# Worked example: searching crystals of four elements for a given minimum direct gap

The task is to find, among 13 crystals of four elements, a crystal whose minimum direct gap is 1.615 eV within 0.100 eV. Each candidate is computed in turn with HSE03 in VASP 6.6.1. All geometries come from an earlier relaxation with r2SCAN. We start from the mean atomic mass, which is known for all candidates:

```
candidate    structure  mean atomic mass (u)
InAgTeS     I2_12_12_1                    96
GaInCdO4          Imma                    52
HfSi2SnO8         Immm                    40
YScGa2N4          P4mm                    41
Ti2SiGeO8         Imm2                    27
ZnHg3Se2S2          Cm                   111
K2CuSbCl6        Fm-3m                    48
Zn4AlInO7     P6_3/mmc                    40
MgGaInO4          Imma                    39
K2CuSbI6         Fm-3m                   102
ZnCd3Se2S2          Cm                    78
InCuSeS           Pmm2                    72
ZrSnPb2O6         P4mm                    72
```

Earlier results for crystals of four elements show that those with a higher mean atomic mass mostly have a smaller minimum direct gap. This guides the choice of the next candidate. To start, we take Ti2SiGeO8, which gives 2.913 eV. Too high, then. Next is GaInCdO4, whose mean atomic mass of 52 u is higher, and it yields 2.494 eV. By a straight line through the two latest results, the target lies near a mean atomic mass of 104 u. Trying K2CuSbI6 (102 u) gives 1.665 eV. That result matches the target of 1.615 eV, and the search stops after three runs.